Search over biaxial strain in the (001) plane for a target volume per atom of GeSnO4 (Pmn2_1)

Task: find the biaxial strain in the (001) plane at which GeSnO4 (Pmn2_1) has a volume per atom of 10.92 Å³ (tolerance 0.01 Å³). Calculations are run with PET-OMat-S in UPET. The available settings are limited to -2.4, -1.6, -0.8 and 0 %.

The search begins at −0.8 %, which gives 11.09 Å³. Because stretching a crystal usually gives it more volume, and the value obtained so far is too high, the search was moved to −2.4 %. This run gave 10.93 Å³. This meets the target: −2.4 %, with 10.93 Å³, after two runs.